This entry records the search for the share of Te replaced by Se at which the volume per atom of BeTe (zinc blende) reaches 21.251 Å³, within 0.300 Å³. Each run is an rSCAN calculation performed in VASP. Calculations are available only at the following settings: 0, 25, 50, 75 and 100 %.

The first run, at 50 %, gives 19.826 Å³.

Being too low, this value calls for a second run, since the direction cannot be inferred from one point. At 25 % the result is 21.206 Å³. The search concludes after two runs: at 25 % the 21.251 Å³ target is met, with 21.206 Å³.